For SiCO4 (P2), the density is to be brought to 2.95 g/cm³ within 0.01 g/cm³ by choosing the biaxial strain in the (001) plane. Runs use PBEsol in the unnamed code. Calculations are limited to 0, +1.5, +3 and +4.5 %.

Starting at 0 %, the value comes out at 3.02 g/cm³.

The value so far is too high. Since stretching a crystal usually lowers its density, the next setting is +1.5 %, on the side this points to. It gives 2.95 g/cm³.

That is within the tolerance, so the search ends here.